Search over strain along [100] under uniaxial stress for the maximum zone-centre phonon frequency without LO shift of B3PN2 (I-4m2)

Search over strain along [100] under uniaxial stress for B3PN2 (I-4m2). Target maximum zone-centre phonon frequency without LO shift: 980 cm⁻¹ ± 1 cm⁻¹. Method GFN1-xTB, program tblite. The available settings are 0, +1.5, +3 and +4.5 %, and no others can be run.

The starting run, at 0 %, yields 989 cm⁻¹. Run one sat at the edge of the available settings and came out too high. With one side left to search, +3 % is next. Result: 971 cm⁻¹. Straight-line estimate: +1.5 %. Next run at +1.5 %, the nearest available, returns 980 cm⁻¹. This result is close enough to 980 cm⁻¹, and the search ends.

For reference, the full sequence of runs is collected in the following table.

| strain (%) | max. phonon at Γ, no LO shift (cm⁻¹) |
|---|---|
| 0 | 989 |
| 3 | 971 |
| 1.5 | 980 |